### Tuning the transverse speed of sound of LiF (rock salt) by pressure

The target is a transverse speed of sound of 5.2 km/s for LiF (rock salt), with a tolerance of 0.1 km/s. The setting varied is the pressure. Each run uses PBE in Quantum ESPRESSO. The set of possible settings was limited to 0, 5, 10, 15 and 20 GPa.

The starting point is 0 GPa. It gives 4.3 km/s. Since the first setting lies at one end of the range, a result that is too low leaves only one side open. The search moves to 5 GPa. This run gives 4.6 km/s. The last two runs suggest, on a straight line, a setting of about 15.0 GPa. The closest available choice is 15 GPa, which gives 5.0 km/s. A straight line through the last two runs reaches the target at about 20.0 GPa. The nearest available setting is 20 GPa. It gives 5.2 km/s. The result is within the tolerance. No further runs are needed.